# Search over biaxial strain in the plane normal to [111] for a chosen volume per atom of BN (zinc blende)

Which biaxial strain in the plane normal to [111] brings the volume per atom of BN (zinc blende) to 6.02 Å³, give or take 0.01 Å³? The answer comes from r2SCAN calculations in the unnamed code. The data set covers 0, +1.25, +1.67 and +2.08 % and no intermediate settings.

Starting at 0 % gives a value of 5.88 Å³.

The value so far is too low. Since stretching a crystal usually gives it more volume, the next run uses +1.25 %, which gives 6.02 Å³.

That result is close enough to 6.02 Å³, and the search stops after two runs.